Biaxial strain in its plane needed for a given band gap in GaInSe2 (single layer)

Calculations with PBEsol, run in GPAW 26.7.0, were used to find the biaxial strain in its plane that brings the band gap of GaInSe2 (single layer) to 0.8 eV, allowing a deviation of 0.1 eV. For this question the available runs cover 0, +1.2, +2.4 and +4.8 % only.

Starting at 0 %, the calculation gives 1.7 eV. Too high at the extreme setting, so the next run moves inward. At +2.4 % the result is 1.2 eV. Taking a straight line through the previous two runs, the target falls at about +4.3 %, and the closest setting that can be used, +4.8 %, produces 0.8 eV. This result lies within the tolerance, and the search ends.